This search covers 14 crystals of three elements. The target maximum zone-centre phonon frequency without LO shift is 130.90 cm⁻¹, with a tolerance of 20.00 cm⁻¹. One candidate at a time is calculated with CHGNet 0.3.0, using the chgnet package. Earlier calculations give the volume per atom of each candidate. The table lists them.

\begin{tabular}{lr}
\hline
candidate & volume per atom (Å³) \\
\hline
Ga3SbAs2 (I-4m2) & 25.691 \\
Re2MoO9 (P4/mmm) & 13.841 \\
Ti2MnFe (P4/mmm) & 13.109 \\
ZrTiO4 (I-4m2) & 13.285 \\
MgCrO3 (cubic perovskite) & 10.663 \\
SnPb3S4 (Cmmm) & 26.620 \\
Mn3Co2O5 (R-3m) & 10.719 \\
Sr2TiO4 (I4/mmm) & 13.977 \\
ZnGeAs2 (I-42d) & 23.773 \\
Pb2SeS (R-3m) & 28.632 \\
K2PtC2 (P-3m1) & 24.159 \\
TaInO4 (P2/c) & 12.525 \\
Zn4SeS3 (P3m1) & 21.021 \\
WSn3O8 (P2) & 13.197 \\
\hline
\end{tabular}

Within crystals of three elements, crystals with a larger volume per atom mostly show a lower maximum zone-centre phonon frequency without LO shift. This comes from earlier results. It guides which candidate we try. First, ZrTiO4 is calculated. Its maximum zone-centre phonon frequency without LO shift is 595.70 cm⁻¹. This is above the target. A larger volume per atom should help. Zn4SeS3 has a volume per atom of 21.021 Å³, and its result is 300.72 cm⁻¹. A linear estimate from the last two results points to a volume per atom of about 25.475 Å³. The closest remaining candidate is Ga3SbAs2, with 25.691 Å³. Its result is 149.84 cm⁻¹. The result lies within the tolerance. So this is the crystal sought.